The question is which biaxial strain in the (001) plane brings the net spin moment per atom of Co10B4TeC (I422) to 0.14 μB, within 0.01 μB. Calculations with PBE in GPAW answer it. The available settings are -3, -2, -1 and 0 %. No others can be run.

Run one is at 0 %. It gives 0.23 μB. The first setting lay at the edge of the range. The resulting value was too high. The search could only continue in one direction. It continued with −1 %. The value there is 0.21 μB. The last step helped but fell short. At −2 %, further along, the result is 0.18 μB. The linear estimate from the last two runs is about −3.3 %. The closest setting on offer is −3 %. The result is 0.14 μB. This is close enough to 0.14 μB. The search is complete.